**Determination of the share of Ba replaced by Pb at which Ba3PdO4 (I4/mmm) attains a prescribed volume per atom**

The following question is considered: at which share of Ba replaced by Pb is a volume per atom of 16.17 Å³ obtained for Ba3PdO4 (I4/mmm), within 0.20 Å³? It is answered by calculations with PBEsol in GPAW. The settings open to calculation are restricted to 0, 33.3, 66.7 and 100 %.

The first run, at 0 %, gives 17.88 Å³.

A value that is too high was obtained in the first run, which used the end point of the range of settings. The remaining settings all lie on one side of it, and 66.7 % is taken next. It gives 16.47 Å³.

Although the value moved towards the target, it did not reach it. The setting is therefore taken further, to 100 %, which gives 15.67 Å³.

Between 66.7 % and 100 %, which are adjacent among the available settings, the result passes through the target of 16.17 Å³. Neither setting, however, gives a value within the tolerance. The nearest value, 16.47 Å³, is found at 66.7 %, and a straight line between the two results meets the target at about 79 %.